Biaxial strain in the (100) plane needed for a given strain normal to the plane in ZrO2 (P4_2/mnm)

This search varies the biaxial strain in the (100) plane for ZrO2 (P4_2/mnm). The target is a strain normal to the plane of 1.7 %, give or take 0.3 %. The calculations use rigid-ion Morse in LAMMPS. We can run at -2.4, -1.2, +1.2 and +2.4 %. No other settings are possible.

At +1.2 %, the first run yields -1.5 %. The value so far is too low. We know that a crystal that is stretched in a plane usually gets thinner across it. This points to -2.4 % as the next setting. It gives 3.1 %. A straight line through the two latest points suggests -1.3 %. Running at -1.2 %, as close as the settings allow, gives 1.5 %. This is close enough to the target of 1.7 %. The search is complete.

The runs appear below in the order in which they were carried out.

```
strain (%),normal strain (%)
1.2,-1.5
-2.4,3.1
-1.2,1.5
```